### Finding a suitable band gap among crystals that contain oxygen

Which of 11 crystals that contain oxygen has a band gap of 6.452 eV, within 0.100 eV? To answer this, we calculate the band gap with mBJ in VASP 6.6.1, one candidate at a time. These calculations start from structures that had been relaxed with HSE06, not with the method used for the values themselves.

The mean atomic mass is already known for every candidate and is listed in the table below.

| candidate | structure | mean atomic mass (u) |
|---|---|---|
| Ba2TaAlO6 | Fm-3m | 57.9 |
| NbInO4 | P2/c | 45.3 |
| ZnGeO3 | R3c | 37.2 |
| Li8GeSnO8 | Amm2 | 20.8 |
| LaTaO4 | Cmc2_1 | 64.0 |
| BaSr3O4 | Pm-3m | 58.0 |
| ZnO | rock salt | 40.7 |
| BaCaSn2O6 | P4/mmm | 51.1 |
| LaInO3 | cubic perovskite | 60.3 |
| BaTi2PbO6 | Pmm2 | 53.6 |
| GeCO4 | I-4 | 24.8 |

Earlier results for crystals that contain oxygen show that those with a higher mean atomic mass mostly have a smaller band gap, and this guides the choice of candidates.

The first candidate is BaCaSn2O6, with a band gap of 2.801 eV. Below the target: a lower mean atomic mass is needed, and GeCO4, at 24.8 u, gives 7.502 eV. This is too high, so a crystal with a higher mean atomic mass comes next: ZnGeO3, with 37.2 u. It gives 3.420 eV. After three runs, it is worth taking stock. The rule behind the search, together with the values computed so far, places the wanted mean atomic mass between 24.8 u and 37.2 u. None of the candidates left to try has a value in that interval, so the search stops at this point. Of the crystals computed, GeCO4 came closest, at 7.502 eV.